I wanted to find the strain along [100] under uniaxial stress at which Pt2Sn2SeS7 (Cm) had an effective electron mass of 0.517 mₑ, to within 0.005 mₑ, and ran optB88-vdW calculations in SIESTA 5.4.2 to find it. The crystal structures had been relaxed with r2SCAN+D3(BJ) before these calculations. The set of settings open to calculation was -3, -1.5, 0, +1.5 and +3 %, and nothing else.

The starting point was -3 %, and the run there gave 0.470 mₑ. The result from the first run, made at an end setting, was too low. Because no setting existed past that end, the search could only continue in one direction, and -1.5 % gave 0.490 mₑ. A straight line through the last two runs reached the target at about +0.5 %. The nearest available setting was 0 %, which gave 0.518 mₑ. The result was within the tolerance, which ended the search after three runs.

Here are all the runs described above, in the order I ran them:

```
strain (%),electron mass (mₑ)
-3,0.470
-1.5,0.490
0,0.518
```